**Adjustment of pressure to reach a specified volume per atom for TiC (rock salt)**

For TiC (rock salt), the pressure yielding a volume per atom of 9.60 Å³ to within 0.02 Å³ is sought. PBEsol calculations with the unnamed plane-wave code are used for this purpose. Calculations were restricted to -2, -1, 0, 0.3, 0.7, 1.5, 3, 7.5 and 10 GPa.

The first run, at 0.3 GPa, gives 9.88 Å³. 0.7 GPa was tried next, because the value so far was too high and pressure lowers the volume per atom. It gave 9.87 Å³. A straight line through the last two runs reaches the target at about 11.50 GPa. The nearest available setting, 10 GPa, gives 9.55 Å³. From a straight line through the two most recent results, the target is expected at about 8.55 GPa. At 7.5 GPa, the nearest available setting, 9.63 Å³ is obtained. No setting meets the tolerance. The neighbouring settings 7.5 GPa and 10 GPa give results either side of the target of 9.60 Å³, but neither lies close enough. The nearer is 7.5 GPa, with 9.63 Å³, and a straight line between the two results reaches 9.60 Å³ at about 8.44 GPa.